The task is to find, among 8 crystals that contain caesium, one whose mean nearest-neighbour distance is 3.5828 Å within 0.0400 Å. Calculations use LDA in SIESTA, one crystal at a time. Each candidate's mean atomic mass is known beforehand, as listed below.

```
candidate                   mean atomic mass (u)
CsAlO2 (Fd-3m)                             47.97
Cs2NbSbO6 (Fm-3m)                          57.65
CsCdCl3 (cubic perovskite)                 70.33
Cs2PdC2 (P-3m1)                            79.25
Cs2Mg5Sn3 (I4/mmm)                         74.35
Cs2RbTaSe8 (I-42m)                         97.00
Cs2MgAsI (Ima2)                            98.39
CsBi2 (cubic Laves)                       183.62
```

The choice is guided by earlier results for crystals that contain caesium: where the mean atomic mass is higher, the mean nearest-neighbour distance is mostly larger as well. Calculated first, Cs2MgAsI has a mean nearest-neighbour distance of 3.0338 Å. The result falls short, so the search moves to a higher mean atomic mass: CsBi2 (183.62 u) yields 3.5911 Å. With this result the search is complete: this crystal meets 3.5828 Å.